# Matching a wanted surface energy within films with (10-10) faces

To find which of 13 films with (10-10) faces reaches a surface energy of 1.43 J/m² (within 0.10 J/m²), I ran SevenNet-l3i5+D3(BJ) in SevenNet 0.13.0 on one candidate after another. The table below lists the mean nearest-neighbour distance of every candidate, as known from earlier calculations.

```json
[
  {"candidate": "InN(10-10)", "crystal structure": "wurtzite", "film": "9.2 Å", "mean nearest-neighbour distance (Å)": 2.11},
  {"candidate": "AlN(10-10)", "crystal structure": "wurtzite", "film": "8.1 Å", "mean nearest-neighbour distance (Å)": 1.83},
  {"candidate": "ZnTe(10-10)", "crystal structure": "P6_3mc", "film": "12.4 Å", "mean nearest-neighbour distance (Å)": 2.58},
  {"candidate": "InSb(10-10)", "crystal structure": "wurtzite", "film": "15.7 Å", "mean nearest-neighbour distance (Å)": 2.83},
  {"candidate": "Na2MgPb(10-10)", "crystal structure": "P6_3/mmc", "film": "4.5 Å", "mean nearest-neighbour distance (Å)": 2.98},
  {"candidate": "ZnO(10-10)", "crystal structure": "wurtzite", "film": "8.5 Å", "mean nearest-neighbour distance (Å)": 1.92},
  {"candidate": "CdS(10-10)", "crystal structure": "wurtzite", "film": "10.9 Å", "mean nearest-neighbour distance (Å)": 2.49},
  {"candidate": "GaInS3(10-10)", "crystal structure": "R32", "film": "3.7 Å", "mean nearest-neighbour distance (Å)": 2.38},
  {"candidate": "GaP(10-10)", "crystal structure": "wurtzite", "film": "9.9 Å", "mean nearest-neighbour distance (Å)": 2.32},
  {"candidate": "AlP(10-10)", "crystal structure": "wurtzite", "film": "6.7 Å", "mean nearest-neighbour distance (Å)": 2.31},
  {"candidate": "Si5PbC6(10-10)", "crystal structure": "P31m", "film": "4.8 Å", "mean nearest-neighbour distance (Å)": 1.83},
  {"candidate": "Al5GaN6(10-10)", "crystal structure": "P31m", "film": "4.7 Å", "mean nearest-neighbour distance (Å)": 1.84},
  {"candidate": "CsCdBr3(10-10)", "crystal structure": "P6_3/mmc", "film": "13.2 Å", "mean nearest-neighbour distance (Å)": 2.98}
]
```

I chose the next candidate using a trend from earlier results: for films with (10-10) faces, a larger mean nearest-neighbour distance mostly means a lower surface energy.

I began with InSb(10-10). Its surface energy comes out at 0.45 J/m². The value is too low, so GaInS3(10-10) is tried next for its smaller mean nearest-neighbour distance of 2.38 Å. It gives 0.23 J/m². That result for GaInS3(10-10) goes against the trend, so the mean nearest-neighbour distance alone doesn't decide it. I continued from this point. To bring the value up, Al5GaN6(10-10) is chosen for its smaller mean nearest-neighbour distance (1.84 Å). Result: 2.74 J/m². A linear estimate from the last two results gives a mean nearest-neighbour distance of roughly 2.12 Å, so I went with InN(10-10) (2.11 Å), the closest left, and got 1.45 J/m². This crystal is the one I was searching for.